Calculations with PBEsol in Quantum ESPRESSO were used to find the share of Nb replaced by W at which NbVC (P3m1) has a volume per atom of 11.467 Å³, within 0.040 Å³. The calculations are limited to 0, 33.3, 66.7 and 100 %.

The starting point was 0 %, which gave 12.256 Å³.

The search began at an extreme setting. That run gave a value above the target. All remaining candidates therefore lie on one side. The next run, at 33.3 %, gives 11.974 Å³.

Drawing a straight line through the last two results gives about 93 % for the target. The closest setting available, 100 %, gave 11.458 Å³.

This lies within the tolerance of the target value. No further runs are needed.